There are 8 crystals of space group Cmmm that contain chlorine to choose from. The target is a mean nearest-neighbour distance of 2.2616 Å, with a tolerance of 0.0200 Å. The candidates are calculated one after another with SevenNet-l3i5 in SevenNet 0.13.0.

Each candidate has a known mean atomic mass. These values are given below.

| candidate | mean atomic mass (u) |
|---|---|
| MgZnCl4 | 38.58 |
| Li2CoCl4 | 30.66 |
| CuBiCl4 | 69.05 |
| TaBiN2Cl2 | 81.47 |
| Na6BrCl5 | 32.92 |
| NbBiN2Cl2 | 66.80 |
| BiSbN2Cl2 | 71.61 |
| CaBrCl | 51.81 |

Among crystals of space group Cmmm that contain chlorine, a higher mean atomic mass mostly goes with a smaller mean nearest-neighbour distance. This is known from earlier results. It helps us choose the next candidate.

First, CuBiCl4 is calculated. The result is 2.6045 Å. This is too high. The next choice is TaBiN2Cl2, which has a higher mean atomic mass of 81.47 u. Its result is 2.2422 Å. The target of 2.2616 Å is met within the tolerance. The search over crystals took two runs.